To see where the in-plane stress of Zr2Hf2C3N (R-3m) comes to −5.14 GPa within 0.50 GPa, I varied the biaxial strain in the (0001) plane and calculated each case with PET-OMat-S in UPET. Of all the settings, only -1, -0.5, +0.5 and +1 % are open to me for runs.

I started at −0.5 % and got −2.53 GPa. The value so far was too high. Since more stretching needs more tensile stress, I knew which side to go to, and the next run at −1 % gave −5.17 GPa. This is close enough to −5.14 GPa, and the search ended with that run.